Crystals of space group Cc and the search for a wanted band gap

The task is to find, among 13 crystals of space group Cc, a crystal with a band gap of 1.50 eV within 0.20 eV. We use PBE in VASP 6.6.1 and treat the candidates one by one. Previous calculations provide the formation energy of all candidates, and the following table summarizes them.

| candidate | formation energy (eV/atom) |
|---|---|
| GaP3O9 | -2.09 |
| FeCoB2 | -0.36 |
| GaCuSeS | -0.52 |
| Li2GeS3 | -0.90 |
| SnCO4 | -1.20 |
| InAuSn3 | -0.08 |
| AlIn2As3 | -0.32 |
| InP3O9 | -2.08 |
| GaSbSe3 | -0.37 |
| Al3AsP2 | -0.58 |
| MnAgAsS3 | -0.26 |
| AlP3O9 | -2.35 |
| VWO5 | -2.18 |

The choice of the next candidate follows a trend seen in earlier results for crystals of space group Cc: a higher formation energy mostly comes with a smaller band gap. A first calculation, for GaCuSeS, returns 0.35 eV. Too low a value calls for a lower formation energy. With -0.90 eV/atom, Li2GeS3 fits, and its calculation yields 2.43 eV. The last two results, joined by a straight line, point to a formation energy of about -0.73 eV/atom. Of the candidates left, Al3AsP2 (-0.58 eV/atom) comes closest, and its calculation returns 1.54 eV. This crystal matches the target 1.50 eV and ends the search after three runs.